An elastic constant C13 of 67.10 GPa is wanted, within 5.00 GPa. The candidates are 12 crystals of three elements. Each is calculated in turn, with PET-OMat-S in UPET. For each candidate, mean nearest-neighbour distance has already been calculated. The results are given in the table.

<table>
<tr><th>candidate</th><th>mean nearest-neighbour distance (Å)</th></tr>
<tr><td>Ga5As4N (R3m)</td><td>2.3317</td></tr>
<tr><td>ZrVN2 (P-6m2)</td><td>2.1435</td></tr>
<tr><td>InBN2 (P-4m2)</td><td>1.7933</td></tr>
<tr><td>AuIrS2 (R-3m)</td><td>2.3350</td></tr>
<tr><td>Mn2Co5Pt3 (P3m1)</td><td>2.4970</td></tr>
<tr><td>CaTiCo10 (P6/mmm)</td><td>2.4615</td></tr>
<tr><td>ScNi3B2 (P6/mmm)</td><td>2.2015</td></tr>
<tr><td>LaGa3Rh (I4mm)</td><td>2.6311</td></tr>
<tr><td>Cu5Pd4Sn3 (P3m1)</td><td>2.6959</td></tr>
<tr><td>ZrV2N3 (P-3m1)</td><td>2.1253</td></tr>
<tr><td>HfSiC2 (R3m)</td><td>1.9822</td></tr>
<tr><td>NaAsSe2 (R-3m)</td><td>2.8099</td></tr>
</table>

Earlier results for crystals of three elements show that those with a larger mean nearest-neighbour distance mostly have a lower elastic constant C13. This is used to guide the choice.

The first candidate is CaTiCo10. Its elastic constant C13 comes out as 95.01 GPa.

Too high a value is found. Next comes LaGa3Rh, whose mean nearest-neighbour distance is larger, at 2.6311 Å. The result is 69.23 GPa.

This crystal is accordingly the one looked for, and no further crystals are examined.